## Searching crystals with the fluorite structure that contain oxygen for a target lattice parameter a

Which of the 9 crystals with the fluorite structure that contain oxygen has a lattice parameter a of 4.698 Å, within 0.020 Å? To answer this, candidates were calculated one after another with PBE in VASP. For each candidate the mean atomic mass is already available, and the values are listed below.

```
candidate	mean atomic mass (u)
CO2	14.67
ZrO2	41.07
SnO2	50.24
PbO2	79.73
TiO2	26.62
LiO2	12.98
CrO2	28.00
SiO2	20.03
AgO2	46.62
```

In previous work on crystals with the fluorite structure that contain oxygen, crystals with a higher mean atomic mass were found for the most part to have a larger lattice parameter a. This observation informed the order in which candidates were examined.

For the first candidate, ZrO2, the calculation gave 5.117 Å. With the result above the target, the search moved to LiO2, whose mean atomic mass is lower at 12.98 u, and obtained 4.629 Å. A linear estimate based on the two latest results puts the target near a mean atomic mass of 16.95 u. The nearest remaining candidate is CO2, with 14.67 u, which yielded 4.501 Å. CO2 did not follow the expected trend and moved the result away from the target. Since the mean atomic mass evidently does not account for everything, further candidates were calculated. With the result below the target, the search moved to CrO2, whose mean atomic mass is higher at 28.00 u, and obtained 4.711 Å. As the value lies within the tolerance, this is the crystal sought, found after four runs.